# Setting the lattice parameter a of LaH2 (fluorite) through the choice of pressure

We look for the pressure that brings the lattice parameter a of LaH2 (fluorite) to 5.605 Å, to within 0.010 Å, with PBEsol calculations run in SIESTA. Runs can be done only at 0, 2.5, 5 and 10 GPa.

We start at 2.5 GPa and obtain 5.531 Å.

The value so far is too low. Since pressure usually shortens the lattice parameters, the next setting is 0 GPa, which gives 5.599 Å.

The result is close enough to 5.605 Å, and the search ends here.